**Crystals of space group Pmm2 selected by density**

Among 15 crystals of space group Pmm2, one with a density of 2.89 g/cm³ within 0.30 g/cm³ is sought. Candidates are calculated one after another using r2SCAN in the unnamed plane-wave code. The table below lists the candidates together with their known mean atomic mass.

| candidate | mean atomic mass (u) |
|---|---|
| Ni3Ag3Sn2 | 92.1 |
| Al5InP6 | 36.3 |
| MnCd3Se4 | 88.5 |
| TaPb2BiO6 | 90.0 |
| Ba2MgInGe2 | 93.2 |
| NbAlPb2O6 | 63.0 |
| InCuAg2 | 98.5 |
| AlCu6Ge | 60.1 |
| Al2B4AsP5 | 27.2 |
| RbCeSeO | 80.1 |
| GaIn5BiP5 | 84.0 |
| Zr2SnPbO6 | 60.4 |
| ZrSn2Pb3O9 | 72.9 |
| Sr2ZrTiO6 | 41.0 |
| In4Ni6AgPd | 85.5 |

The choice of candidates rests on a trend seen in earlier results for crystals of space group Pmm2, where a higher mean atomic mass mostly comes with a higher density. The search begins with RbCeSeO, whose density comes out as 4.20 g/cm³. A result above the target calls for a crystal with a lower mean atomic mass. The next candidate, NbAlPb2O6 (63.0 u), gives 8.48 g/cm³. With NbAlPb2O6, the result moves away from the target, which shows that the mean atomic mass is not all that counts. The search is continued. As the result exceeds the target, the next candidate has a lower mean atomic mass. This is Al2B4AsP5, at 27.2 u, which gives 3.08 g/cm³. The result matches the target of 2.89 g/cm³ within the tolerance, so this is the crystal that was looked for.